**Finding a crystal with a given density among crystals of space group Im-3m**

Exercise: which of 9 crystals of space group Im-3m has a density of 13.6 g/cm³, within 0.3 g/cm³? The density is calculated with PBE in the unnamed plane-wave code, one candidate at a time.

The mean atomic mass is known in advance for each crystal. Here are the values.

| candidate | mean atomic mass (u) |
|---|---|
| Lu3Au | 180 |
| PdGe4 | 79 |
| K | 39 |
| ZnSe3 | 76 |
| LiY3 | 68 |
| Hg3W | 196 |
| Al4CoRu3 | 59 |
| Li5Au3 | 78 |
| Si3Bi | 73 |

Earlier results for crystals of space group Im-3m show that those with a higher mean atomic mass mostly have a higher density. We use this to choose the next candidate. First we calculate Al4CoRu3. This gives 7.4 g/cm³. Too low. We move to a higher mean atomic mass and choose Lu3Au (180 u). This gives 10.8 g/cm³. The value falls short of the target. Next is Hg3W, with a higher mean atomic mass, namely 196 u. The calculation gives 13.7 g/cm³. This crystal meets the target of 13.6 g/cm³. We stop after three runs.